### Finding a crystal with a target Debye temperature among crystals of space group P3m1

We screen 11 crystals of space group P3m1 for a Debye temperature of 579 K, allowing 20 K, with sequential PBEsol calculations in VASP 6.6.1. Earlier calculations provide the mean nearest-neighbour distance of each candidate, listed in the following table.

```
candidate	mean nearest-neighbour distance (Å)
Hf2TaC2N	2.2346
BeCd2Se3	2.4294
ScAl2N3	1.9218
In3NiCu	2.6235
LuCuS2	2.3624
ZrTa3Al2C2	2.3517
Al3NiIrRu	2.5219
AlGa3SbP3	2.3960
TaVC	2.0787
Zr2NbCN2	2.2455
Hg4TeS3	2.5807
```

The choice of candidates follows a trend seen in earlier results for crystals of space group P3m1. In these, a larger mean nearest-neighbour distance usually comes with a lower Debye temperature. For BeCd2Se3, the first candidate, the calculation gives 214 K. The result lies below the target, which points to ScAl2N3 with its smaller mean nearest-neighbour distance of 1.9218 Å. It yields 628 K. The result lies above the target, which points to TaVC with its larger mean nearest-neighbour distance of 2.0787 Å. It yields 487 K. The search ends here without a match. Taken together with the rule that guides the search, the results so far place the wanted crystal at a mean nearest-neighbour distance between 1.9218 Å and 2.0787 Å, yet none of the untried candidates lies in that range. The closest result is that of ScAl2N3, with 628 K.